Matching a required ionisation energy within a set of films with (010) faces

Among 11 films with (010) faces, one is sought whose ionisation energy equals 7.957 eV within 0.100 eV. The candidates are calculated one after the other with PBE in GPAW. All calculations use crystal structures that had previously been relaxed with PBEsol.

Earlier calculations provide the band gap for every candidate, as shown below.

```
candidate	crystal structure	film	band gap (eV)
MgCd3Se2S2(010)	Cm	8.4 Å	1.92
Au2O3(010)	Fdd2	12.8 Å	0.25
Ga2AsN(010)	Cm	16.0 Å	1.09
Sn2TeS(010)	Cm	8.5 Å	0.69
Y2HfSiO7(010)	Cm	9.2 Å	3.92
GaAlAs2(010)	Cm	10.1 Å	0.78
Al2GaP3(010)	Imm2	17.4 Å	1.16
GeSnTe2(010)	Cm	6.4 Å	0.41
ZnCdF4(010)	Cmmm	14.0 Å	2.67
BiSbSe3(010)	Cc	14.9 Å	0.65
ZrHfO4(010)	Pc	15.1 Å	3.53
```

Among films with (010) faces, a larger band gap has in earlier results mostly gone with a higher ionisation energy, and the search is guided accordingly.

For Au2O3(010), the first candidate, the calculation gives 6.052 eV. To raise the result, the search moves to a larger band gap: ZnCdF4(010), with 2.67 eV, gives 8.018 eV. This lies within the tolerance, and the crystal is accordingly the one sought.